Candidates are taken from 13 crystals that contain chromium and calculated one by one with the unnamed plane-wave code at the rVV10 level, until one has a mean nearest-neighbour distance within 0.0200 Å of 2.5105 Å.

Mean atomic mass is already known for each candidate:

| candidate | structure | mean atomic mass (u) |
|---|---|---|
| CrS2 | CdI2 type | 38.7 |
| CrAlCl2O2 | Pmm2 | 30.3 |
| Cr2Pb2Te5 | P-3m1 | 128.5 |
| CrSBr | Pmmn | 54.7 |
| CrMoO6 | P2_1/m | 30.5 |
| VCrP2Se8 | C2 | 66.4 |
| CrMoSe6 | Pm | 77.7 |
| CrCoCuS4 | P222 | 43.2 |
| CrSe2 | P-3m1 | 70.0 |
| CrMo3Se4S4 | P3m1 | 65.3 |
| CrBr3 | R-3 | 72.9 |
| Cr3InCl4O4 | Pmm2 | 39.7 |
| CrPS4 | C2/m | 35.2 |

Earlier results for crystals that contain chromium show that those with a higher mean atomic mass mostly have a larger mean nearest-neighbour distance. This guides the choice of candidates. First calculated: CrBr3, with a mean nearest-neighbour distance of 2.5312 Å. Above target. A candidate with a lower mean atomic mass is taken: VCrP2Se8, mean atomic mass = 66.4 u, giving 2.3138 Å. A straight line through the last two results puts the target at a mean atomic mass of about 72.3 u. Of the candidates left, CrSe2 comes nearest, at 70.0 u, and it gives 2.5138 Å. This is the crystal being searched for, and the search ends.